**Searching crystals that contain indium for a target effective hole mass**

The aim is to find, among 8 crystals that contain indium, a crystal whose effective hole mass is 1.175 mₑ within 0.020 mₑ. We use PBEsol in VASP and calculate one candidate at a time.

Here are the band gaps of the candidates, from calculations done before.

```
candidate  structure  band gap (eV)
Al5InSb6        P31m           0.82
Y7InO12           Pm           2.90
Al5InAs6          Pm           1.22
ScAlInN3        Imm2           1.86
TaInSn2O6      Fm-3m           1.86
In4CdP4S         R3m           0.46
ScAlIn2N4       R-3m           1.69
Al2InBN4       P-42m           1.98
```

The choice is guided by a trend seen in earlier results for crystals that contain indium: a larger band gap mostly means a larger effective hole mass.

We start with Al2InBN4, which gives 0.524 mₑ. Since the value is too low, we move to Y7InO12, which has a larger band gap (2.90 eV). The result is 1.173 mₑ. This is the crystal we were after, which ends the search after two runs.